Matching a target effective hole mass within crystals of three elements

Question: which of 15 crystals of three elements reaches an effective hole mass of 0.523 mₑ, within 0.060 mₑ? I answer it one calculation at a time, with LDA in VASP 6.6.1. Before computing the values, I relaxed the structures with PBE+D3(BJ). Known band gaps of the candidates, from earlier calculations:

```
candidate	band gap (eV)
MoTeSe (Pm)	0.675
Sb2Br3Cl3 (Pm)	2.789
Mo3Se2S4 (Cm)	0.667
AlGaTe2 (P3m1)	0.314
W4Te3Se5 (P3m1)	0.553
ZrPtS4 (P2/m)	0.469
WSeS (P6_3mc)	0.750
AlB5N6 (R32)	3.670
Si2SeS3 (Cm)	2.132
W3MoS8 (Pmm2)	0.750
MoTeSe (R3m)	0.528
ZrSn3S8 (P2/m)	0.304
W3Se2S4 (Cm)	0.811
Ir2Br3Cl3 (Pm)	1.078
Hf3SeS5 (P31m)	0.581
```

Among crystals of three elements, a larger band gap has mostly gone with a larger effective hole mass in earlier results. This guides my choice.

I start with AlGaTe2. Its effective hole mass comes out at 0.223 mₑ.

That is below the target. Next is W3Se2S4, with a larger band gap of 0.811 eV. Result: 0.683 mₑ.

The last two results, joined by a straight line, point to a band gap of about 0.638 eV. I pick Mo3Se2S4, at 0.667 eV, and get 0.750 mₑ.

Mo3Se2S4 went the wrong way, contrary to the rule of thumb. The band gap does not decide everything. The search goes on. Since the value is too high, we try ZrPtS4, which has a smaller band gap (0.469 eV). Result: 0.491 mₑ.

So this is the one, and I stop here.